At what share of Te replaced by S is the formation energy of Sb2As2Te5Se (single layer) equal to −0.039 eV/atom, within 0.006 eV/atom? We answer with PBEsol runs in VASP. Runs are possible only at 0, 20, 60, 80 and 100 %.

We begin at 20 % and obtain −0.053 eV/atom. Too low. A single run does not tell the direction, so we try 60 % as well and get −0.079 eV/atom.

The last step went the wrong way, so the next run is at 0 %, on the other side. It gives −0.037 eV/atom. This lies within the tolerance, so the search ends after three runs.